Task: find the biaxial strain in the (0001) plane that gave AlGa3O6 (R3) a minimum direct gap of 3.31 eV, to within 0.03 eV. The calculations were done with PBEsol in VASP 6.6.1. Only 0, +1, +2 and +3 % were open to calculation, so the answer had to be chosen from among these values.

Starting at 0 %, we found 3.48 eV.

With the first run at the end of the available range and its result too high, every remaining candidate lay on one side. We took +2 % next and obtained 3.06 eV.

According to a straight line through the two latest points, the target lay near +0.8 %. A run at +1 %, as close to this as possible, gave 3.31 eV.

The result was close enough to 3.31 eV, within the tolerance, and the search stopped here.